On finding a specified surface energy among films with (001) faces that contain molybdenum

Among 10 films with (001) faces that contain molybdenum, we seek a crystal whose surface energy equals 3.34 J/m² to within 0.10 J/m². Candidates are calculated one after the other with r2SCAN, using VASP.

Values of the mean nearest-neighbour distance are available for every candidate from prior calculations. They are given in the table.

```
candidate	crystal structure	film	mean nearest-neighbour distance (Å)
BaMoS4(001)	I4_1/a	8.1 Å	2.346
CrMoSi2(001)	P2_1	4.7 Å	2.334
W3Mo2(001)	C2/m	10.0 Å	2.648
CaMoO4(001)	I4_1/a	8.5 Å	1.877
AlMoB(001)	Cmcm	4.6 Å	2.136
Ba2MoO4(001)	I4/mmm	20.2 Å	2.236
W3Mo2Si10(001)	Fmmm	11.3 Å	2.539
WMo2Si6(001)	C222	6.6 Å	2.518
Co2MoB4(001)	Immm	6.2 Å	1.928
MoO2(001)	P4_2/mnm	6.7 Å	1.916
```

For films with (001) faces that contain molybdenum, previous calculations indicate that the surface energy is mostly higher where the mean nearest-neighbour distance is larger. The candidates are selected on this basis.

The search begins with WMo2Si6(001). Its surface energy is 2.10 J/m².

Being below the target, the result points to a crystal with a larger mean nearest-neighbour distance. For W3Mo2(001), with 2.648 Å, the calculation gives 3.54 J/m².

Joining the two most recent results by a straight line indicates a mean nearest-neighbour distance of about 2.630 Å. Among those left, W3Mo2Si10(001) (2.539 Å) lies nearest and gives 2.27 J/m².

The search ends without a match. Judging by the results so far and by the rule that guided the search, the wanted crystal should have a mean nearest-neighbour distance between 2.539 Å and 2.648 Å, yet none of the untried candidates falls in that interval. The closest result was that of W3Mo2(001), at 3.54 J/m².